I ask which of 13 crystals of four elements has a volume per atom of 26.750 Å³, within 0.700 Å³, and calculate the volume per atom one candidate at a time with PET-MAD-S 1.6 in UPET 0.3.1.

For guidance, the table below gives the known mean atomic mass of each candidate.

\begin{tabular}{lrr}
\hline
candidate & structure & mean atomic mass (u) \\
\hline
CuGePS & R3m & 49.8 \\
GaInSbP & I2\_12\_12\_1 & 84.3 \\
Al3CoNiCu & Amm2 & 43.7 \\
Li4ScNbN4 & P2/m & 22.2 \\
ScAl2InN4 & Imma & 33.7 \\
SnPb4Te4Se & Imm2 & 153.7 \\
Zr2HfTaSi4 & Pmmm & 81.8 \\
InAuTeS & R3m & 117.9 \\
InBSeF4 & F-43m & 40.1 \\
ZrHf2Nb2N5 & I4mm & 70.4 \\
Zr2HfTiO8 & Cmmm & 44.7 \\
SrCaNF & R3m & 40.2 \\
Ca3Hf3Ge2C2 & P-4m2 & 82.5 \\
\hline
\end{tabular}

For crystals of four elements, earlier results indicate that the volume per atom is mostly larger where the mean atomic mass is higher. This guides my choice.

I begin with InBSeF4 and find a volume per atom of 13.434 Å³.

Since the value is too low, the next candidate should have a higher mean atomic mass. I take InAuTeS (117.9 u), which yields 28.144 Å³.

The result exceeds the target. I therefore choose GaInSbP, whose mean atomic mass is lower at 84.3 u, and obtain 26.962 Å³.

I therefore take this crystal as the one I was looking for, since its result meets the target within the tolerance. In total I made three runs.